At which pressure does the band gap of Sc2GaInO6 (P-6m2) come to 3.058 eV, within 0.010 eV? This was determined from r2SCAN+rVV10 calculations in VASP 6.6.1. The crystal structures had been relaxed beforehand with PBEsol, a different method from the one used here. It should be kept in mind that calculations are possible at 0, 1.5, 3 and 6 GPa and at no other settings.

At 0 GPa, a value of 2.953 eV is obtained.

1.5 GPa was taken next, giving 3.007 eV. This follows because the first run, made at an extreme setting, was too low, so only settings on one side were left.

A linear estimate from the last two runs puts the target at about 2.9 GPa. The closest setting available, 3 GPa, was used and gives 3.059 eV.

The target of 3.058 eV is thus met within tolerance, and the search stops here.

For reference, the complete set of runs is given below, in the order in which they were performed.

| pressure (GPa) | band gap (eV) |
|---|---|
| 0 | 2.953 |
| 1.5 | 3.007 |
| 3 | 3.059 |